Calculations with PBEsol in VASP are used to find the biaxial strain in the (0001) plane at which the volume per atom of MgTe (wurtzite) comes to 32.931 Å³, within 0.070 Å³. Only the settings -3.6, -2.4, -1.2 and 0 % are available for the runs.

A first run was made at 0 %, giving 33.408 Å³. The value obtained so far is too high. Since stretching a crystal usually gives it more volume, the next run is made with -1.2 %, which gives 32.973 Å³. The value is accepted, since it falls within the tolerance of the target. The search ends after two runs.